Which of 11 crystals that contain silicon has an effective electron mass of 0.31 mₑ, within 0.02 mₑ? The effective electron mass is calculated with GLLB-SC in GPAW for one candidate at a time. The structures used here had been relaxed beforehand with PBE.

For each candidate, earlier calculations give the minimum direct gap shown in the table.

\begin{tabular}{lr}
\hline
candidate & minimum direct gap (eV) \\
\hline
Si2Ge3SnN8 (Pm) & 3.61 \\
SiO2 (P4\_12\_12) & 9.76 \\
SiGeN2O (Cm) & 5.59 \\
SiGeN2O (Cc) & 5.96 \\
ZrSi5N8 (Pm) & 4.70 \\
SiGeC14 (Imm2) & 2.35 \\
Si2PbN4 (Cc) & 1.92 \\
Si5Ge3 (P-43m) & 0.89 \\
Si13Ge3 (Cm) & 1.29 \\
Hf3Si3N8 (R-3m) & 3.59 \\
Si3GeO8 (C2) & 8.07 \\
\hline
\end{tabular}

Earlier results for crystals that contain silicon show that those with a larger minimum direct gap mostly have a larger effective electron mass, which guides the choice among these candidates.

The first candidate is SiGeC14, and its effective electron mass comes out as 0.61 mₑ. Next, because the value is too high, comes Si5Ge3, whose minimum direct gap of 0.89 eV is smaller. Its result is 0.32 mₑ. This ends the search: Si5Ge3 gives 0.32 mₑ, after two runs.